Finding the biaxial strain in the (11-20) plane that gives GeSn2Te3 (P-3m1) a target in-plane stress

Which biaxial strain in the (11-20) plane gives GeSn2Te3 (P-3m1) an in-plane stress of 1.76 GPa, to within 0.20 GPa? Runs with PBEsol in the unnamed code settle the question. Only the settings -2, -1, +1 and +2 % are available for runs.

You start at +1 % and obtain 0.93 GPa. The current value is too low. From physics we know that more stretching needs more tensile stress, so +2 % is the sensible next choice. It yields 1.87 GPa. This lies within the tolerance, so the search stops. The interpolated setting for exactly 1.76 GPa is about +1.88 %.